We want to know the share of S replaced by Se for which the lattice parameter a of TaSN (P4/nmm) comes to 3.60 Å within 0.01 Å. Calculations with PET-OMat-S, carried out in UPET, will tell us. The set of possible settings is fixed: runs can be made at 0, 25, 50, 75 and 100 %, but not at any other value.

Our first run is at 100 %, and it comes out at 3.65 Å. Since the first run already sat at an end of the range and came out too high, the search can only move the other way. 50 % gives 3.60 Å. The result is within the accepted tolerance, so we can stop.